# A worked search: work function across films that contain germanium

We have 10 films that contain germanium and want one whose work function is 4.315 eV, give or take 0.050 eV. The work function is calculated with GPAW at the PBE level, one crystal at a time.

Earlier calculations give the mean nearest-neighbour distance for every candidate, as shown here.

\begin{tabular}{lrrr}
\hline
candidate & crystal structure & film & mean nearest-neighbour distance (Å) \\
\hline
CeCu2SiGe(100) & I4mm & 4.1 Å & 2.508 \\
SrSc2HfGe2(100) & I4mm & 6.3 Å & 2.877 \\
Si3Ge2C(100) & I-4m2 & 5.5 Å & 2.184 \\
NiGe(010) & Pnma & 3.5 Å & 2.390 \\
RhGe(001) & Pnma & 9.7 Å & 2.468 \\
LiGe(110) & I4\_1/a & 7.0 Å & 2.645 \\
TiGe2(010) & Fddd & 8.7 Å & 2.610 \\
CeNi2SiGe(100) & I4mm & 4.1 Å & 2.372 \\
MnGaGe(100) & P4/nmm & 9.9 Å & 2.497 \\
NiPdGe2(100) & Pmn2\_1 & 8.8 Å & 2.404 \\
\hline
\end{tabular}

In earlier results for films that contain germanium, the mean nearest-neighbour distance and the work function mostly move in opposite directions, with a larger mean nearest-neighbour distance going with a smaller work function. This tells us which candidate to pick.

1. We start with LiGe(110), whose work function comes out as 3.588 eV.
2. We are below the target, so we go to NiGe(010), whose mean nearest-neighbour distance is smaller at 2.390 Å. This gives 4.837 eV.
3. Fitting a straight line to the last two results, we expect the target near a mean nearest-neighbour distance of 2.497 Å. We try MnGaGe(100), the nearest remaining candidate at 2.497 Å, and get 4.502 eV.
4. The last two results define a straight line that reaches the target at a mean nearest-neighbour distance of about 2.557 Å. CeCu2SiGe(100), with 2.508 Å, is the closest of the remaining crystals, and it gives 3.857 eV.

It is worth pausing to see why we stop here. The guiding rule, together with what we have calculated, tells us that mean nearest-neighbour distance ought to lie between 2.497 Å and 2.508 Å. When we check the remaining candidates, none of them does. The best result we obtained was for MnGaGe(100), at 4.502 eV, after four runs in all.